## Searching crystals that contain indium for a target effective electron mass

We search 11 crystals that contain indium for an effective electron mass of 0.274 mₑ within 0.006 mₑ, running SCAN in VASP for one candidate after another. All calculations start from structures relaxed with PBEsol. Earlier calculations give the following values of minimum direct gap for the candidates.

```
candidate    structure  minimum direct gap (eV)
Al5InAs4P2        Pmm2                      1.7
AlGa2InO6        P-3m1                      2.8
Al2Ga3InN6        P3m1                      1.2
GaIn3O6             R3                      2.1
ScGa2In3N6          Cm                      1.1
ScAl2In3N6          Cm                      1.7
Sc5InN6           C2/m                      1.9
ZnAlInO4           R3m                      2.3
GaIn2BN4          P3m1                      0.7
Al5InSb2As4       Pmm2                      0.9
ScInN2             R3m                      1.7
```

For crystals that contain indium, earlier results link a larger minimum direct gap to a larger effective electron mass in most cases. This trend guides which candidate is tried next.

The first candidate is ScInN2, with an effective electron mass of 0.217 mₑ. Since the value is too low, we choose ZnAlInO4, whose minimum direct gap is larger at 2.3 eV. The result is 0.277 mₑ. It is the crystal that was looked for, found after two runs.